Screening tantalum-doped crystals that contain oxygen for a target change in volume per atom

We search 16 tantalum-doped crystals that contain oxygen for a change in volume per atom of 1.38 %. The tolerance is 0.10 %. Candidates are calculated one after the other with r2SCAN in the unnamed code. Known values of distance to the site's neighbours from earlier calculations:

```
candidate  crystal structure                                                                defect  mean distance to neighbours (Å)
ReO3                  P6_322  Ta-doped, +1.5% biaxial strain in the (0001) plane, cell of 24 atoms                            1.975
Ge2SnO6                   C2                                            Ta-doped, cell of 36 atoms                            1.848
LiNbO3                   R-3                                            Ta-doped, cell of 40 atoms                            2.002
Hf2SiGeO8              I-4m2                                            Ta-doped, cell of 48 atoms                            1.880
SrTiO3      cubic perovskite                                            Ta-doped, cell of 40 atoms                            1.966
HfNb3O6                  R-3                                            Ta-doped, cell of 40 atoms                            2.016
CaTiGeO5                C2/c                                            Ta-doped, cell of 32 atoms                            1.983
Na2MoO4               spinel                                            Ta-doped, cell of 28 atoms                            1.856
ScVO4               I4_1/amd                                            Ta-doped, cell of 36 atoms                            1.831
Ga2O3                   C2/m                                            Ta-doped, cell of 40 atoms                            1.954
Hf2CO                   R-3m                                            Ta-doped, cell of 28 atoms                            2.292
CaWO4                 I4_1/a                                            Ta-doped, cell of 24 atoms                            1.868
WO3                     Pmmn     Ta-doped, −1% biaxial strain in the (100) plane, cell of 32 atoms                            1.962
MgCdSn2O6                 R3                                            Ta-doped, cell of 40 atoms                            2.012
BaZrO3                I4/mcm                                            Ta-doped, cell of 40 atoms                            2.021
Ba2TiRuO6              Fm-3m                                            Ta-doped, cell of 40 atoms                            1.984
```

In earlier results for tantalum-doped crystals that contain oxygen, a smaller change in volume per atom mostly comes with a larger distance to the site's neighbours. Candidates are chosen with this in mind.

For Ta-doped Ba2TiRuO6, the first candidate, the change in volume per atom is 1.11 %. Since this is too low, a crystal with a smaller distance to the site's neighbours is taken next: Ta-doped Ga2O3, with a distance to the site's neighbours of 1.954 Å, which gives 1.79 %. A linear estimate from the last two results points to a distance to the site's neighbours near 1.972 Å. The closest remaining candidate is Ta-doped ReO3 (1.975 Å). Its result is 1.49 %. Too high, so a crystal with a larger distance to the site's neighbours is tried: Ta-doped CaTiGeO5, at 1.983 Å, which gives 1.43 %. This crystal matches the target of 1.38 %. No further candidates are needed.